**ScN (rock salt): finding the share of Sc replaced by Zr that gives the wanted lattice parameter a**

The lattice parameter a of ScN (rock salt) should come to 4.513 Å (tolerance 0.001 Å). The share of Sc replaced by Zr is varied, and each setting is calculated with r2SCAN in VASP. The available settings are 0, 6.25, 12.5 and 25 %, and no others can be run.

Starting at 25 %, the calculation gives 4.525 Å. First run used the outermost setting, and the value was too high. That leaves settings on one side only. Next: 6.25 %, which gives 4.513 Å. This meets the target of 4.513 Å. Search ends.